At what pressure is the density of K2NaAsCl6 (Fm-3m) 2.58 g/cm³, to within 0.01 g/cm³? We find out with r2SCAN+D3(BJ) calculations in GPAW 26.7.0. Runs are possible only at 0, 1, 2 and 4 GPa.

The first run, at 0 GPa, gives 2.43 g/cm³. The current result is too low. It is known that pressure raises the density. This points to 2 GPa, which gives 2.58 g/cm³. With this result inside the tolerance, the search ends. It takes two runs in all.